The question here is at which pressure the minimum direct gap of YGaN2 (P-4m2) comes to 1.71 eV, to within 0.01 eV. Calculations with optB88-vdW in CP2K 2026.2 are used to find it. The settings open to us are limited to 0, 2.5, 5 and 7.5 GPa, so only these can be considered.

We begin at 0 GPa, which gives 1.62 eV.

Since the first run sat at an extreme setting and gave too low a value, only one direction is left to search. The next run used 2.5 GPa. It gave 1.71 eV. The value at 2.5 GPa, 1.71 eV, lies within the tolerance, and we stop here after two runs.